The aim is to find the biaxial strain in the (001) plane at which the mean nearest-neighbour distance of ScTaO4 (Cmmm) comes to 2.005 Å, within 0.001 Å. Calculations with PBE in VASP 6.6.1 are used for this. Runs may be made at -3.6, -2.4, -1.2 and 0 %. No other settings are possible.

Starting at 0 %, the result is 2.013 Å.

It is known that stretching a crystal usually moves its atoms apart. With the current value too high, this points to -1.2 % as the next setting, which gives 2.005 Å.

Since this is within the tolerance, the search is closed, having taken two runs in total.